Screening crystals that contain chlorine by minimum direct gap

In this exercise, the minimum direct gap of 11 crystals that contain chlorine is calculated one at a time with PBE0@PBE in GPAW 26.7.0 until one comes within 0.1 eV of 7.5 eV. Before these calculations, the structures had been relaxed with another method, r2SCAN+D3(BJ). Each candidate's mean atomic mass is given below. It does not need to be calculated:

```
candidate    structure  mean atomic mass (u)
Cd3Bi2S2Cl8       C2/m                    74
TeCl4         I4_1/amd                    54
ZnCd2Cl6         P-3m1                    56
BiClO           P4/nmm                    87
Hg3Bi2S2Cl8       C2/m                    91
AlCl3             C2/m                    33
LiCl            I4/mmm                    21
AuBiCl4           Cmmm                    91
ZnCdBr2Cl2          Cm                    68
HgCl            I4/mmm                   118
Zn3Bi2S2Cl8       C2/m                    64
```

To pick the next candidate, we use a trend seen in earlier results for crystals that contain chlorine: a higher mean atomic mass mostly comes with a smaller minimum direct gap.

As a first candidate, LiCl gives 8.1 eV. With the value above the target, AlCl3 is chosen for its higher mean atomic mass of 33 u. It yields 7.5 eV. The search among the candidates therefore ends with this crystal, whose result lies within the tolerance.